## Crystals that contain germanium: selecting by volume per atom

We search 11 crystals that contain germanium for a volume per atom of 19.485 Å³, within 0.600 Å³. The calculations use AM05 in VASP. One candidate is done at a time. The mean atomic mass is known for all of them. It is listed below.

\begin{tabular}{lr}
\hline
candidate & mean atomic mass (u) \\
\hline
RhGe (Pnma) & 87.77 \\
Ge3Sn (P-4m2) & 84.15 \\
Ge2PbC (R3m) & 91.12 \\
V6FeGe (Pm-3) & 54.27 \\
Ru3OsGeSn3 (P1) & 115.27 \\
ZnCu2GeTe4 (I-4) & 96.94 \\
NbCo6Si2Ge4 (P-6m2) & 61.01 \\
Ba2ZrGeO6 (P4/mmm) & 53.45 \\
SiGe2 (P6\_3/mmc) & 57.78 \\
Ge2SnC (R3m) & 69.00 \\
GeBiAsTe4 (I-4m2) & 123.85 \\
\hline
\end{tabular}

For crystals that contain germanium, a higher mean atomic mass mostly goes with a larger volume per atom. We use this to pick the next candidate. For NbCo6Si2Ge4, the first candidate, the calculation gives 12.139 Å³. The last result is too low. So a crystal with a higher mean atomic mass is next: Ge2PbC, with 91.12 u. It gives 21.034 Å³. From the last two results, a straight line gives a mean atomic mass of about 85.88 u. The candidate Ge3Sn, at 84.15 u, is nearest. It gives 26.048 Å³. Ge3Sn breaks the rule of thumb. Its result lies further from the target. Other factors besides the mean atomic mass matter. The search continues. Since the result is too high, the next candidate has a lower mean atomic mass. This is Ge2SnC, with 69.00 u. Its result: 19.471 Å³. This is the crystal that was sought.